Matching a target maximum atomic spin moment within a set of elemental crystals

The question here is which of 8 elemental crystals has a maximum atomic spin moment of 0.594 μB, within 0.050 μB, where the maximum atomic spin moment is calculated with PBE in the unnamed plane-wave code one candidate at a time.

From previous calculations we already know the density of states near the Fermi level of each candidate. These values are listed here.

| candidate | structure | DOS within 0.2 eV of the Fermi level (states/eV per atom) |
|---|---|---|
| Co | hcp | 0.878 |
| Co | Fd-3m | 1.123 |
| Ir | bcc | 1.719 |
| Co | bcc | 1.465 |
| Rh | Fd-3m | 2.024 |
| Ni | Fd-3m | 2.083 |
| Fe | bcc | 0.959 |
| Ni | bcc | 1.656 |

The choice is guided by a pattern seen in earlier results for elemental crystals: a higher density of states near the Fermi level mostly comes with a smaller maximum atomic spin moment. The search begins with Co (bcc), at 1.800 μB. That is too high, so a crystal with a higher density of states near the Fermi level is next: Ni (Fd-3m), whose density of states near the Fermi level is 2.083 states/eV per atom. It gives 0.597 μB. That matches the target of 0.594 μB closely enough, and this crystal is the one the search was after.